### The band gap of crystals of three elements and the choice of a crystal

Among 10 crystals of three elements, one with a band gap of 1.28 eV, within 0.20 eV, is sought. Candidates are calculated one at a time with GLLB-SC in GPAW. Before these calculations, the structures were relaxed with r2SCAN.

Already known for each candidate is the mean atomic mass, listed as follows.

| candidate | mean atomic mass (u) |
|---|---|
| BaCd2P2 (P-3m1) | 85 |
| GaInS3 (R3c) | 56 |
| CuRhO2 (R-3m) | 50 |
| Cd5SeS4 (Cm) | 77 |
| Sc2Ti2O7 (C2/m) | 27 |
| CsCdF3 (cubic perovskite) | 60 |
| GaAlP2 (P-4m2) | 40 |
| AlGa3P4 (P-43m) | 45 |
| GaAl3N4 (P-43m) | 26 |
| ZrSi2N4 (P2_1/m) | 29 |

Earlier results for crystals of three elements show that those with a higher mean atomic mass mostly have a smaller band gap. The choice of candidate follows this rule.

First, Cd5SeS4 is calculated, giving 2.00 eV. Too high. Moving to a higher mean atomic mass, the next candidate is BaCd2P2 (85 u), which gives 1.38 eV. The crystal sought is thus found, its value meeting the target of 1.28 eV within the tolerance.